We look for a maximum zone-centre phonon frequency without LO shift of 389.29 cm⁻¹, to within 10.00 cm⁻¹, among 14 crystals that contain nitrogen, calculating the candidates one by one with PET-MAD-S 1.6 in UPET 0.3.1. For each candidate, the mean nearest-neighbour distance is available from previous calculations and is listed below.

| candidate | mean nearest-neighbour distance (Å) |
|---|---|
| K2CaIN (P4/mmm) | 2.80 |
| HfNb2VN4 (P-6m2) | 2.17 |
| W2MoN3 (P3m1) | 1.97 |
| Si3As3N (P6_3/m) | 2.01 |
| Hf4Al2CN (P-3m1) | 2.42 |
| Zr2SiN4 (I-42d) | 1.84 |
| Al2GaAsN2 (I-4m2) | 2.02 |
| Ti2MoN3 (P-3m1) | 2.12 |
| TaNb2CN2 (P3m1) | 2.23 |
| AuCSN (P6_3mc) | 1.56 |
| TiNbCN (Cm) | 2.15 |
| LuVN2F2 (P-4m2) | 1.99 |
| Hf5CN4 (R-3m) | 2.26 |
| VWCN (R3m) | 2.08 |

Earlier results for crystals that contain nitrogen show that those with a larger mean nearest-neighbour distance mostly have a lower maximum zone-centre phonon frequency without LO shift, and we use this to guide the choice. Our first choice is VWCN. Its maximum zone-centre phonon frequency without LO shift is 710.65 cm⁻¹. The result is above the target, so we pick a crystal with a larger mean nearest-neighbour distance. Hf5CN4, at 2.26 Å, gives 591.45 cm⁻¹. The value is too high. Hf4Al2CN has a larger mean nearest-neighbour distance, namely 2.42 Å, so it comes next, giving 611.67 cm⁻¹. For Hf4Al2CN the result moved the wrong way, against the rule of thumb, which shows that the mean nearest-neighbour distance does not settle everything. The search continues. To bring the result down, we choose K2CaIN, whose mean nearest-neighbour distance is larger at 2.80 Å. The calculation gives 387.55 cm⁻¹. Its value matches the target of 389.29 cm⁻¹ within the tolerance, so this is the crystal the search was meant to find.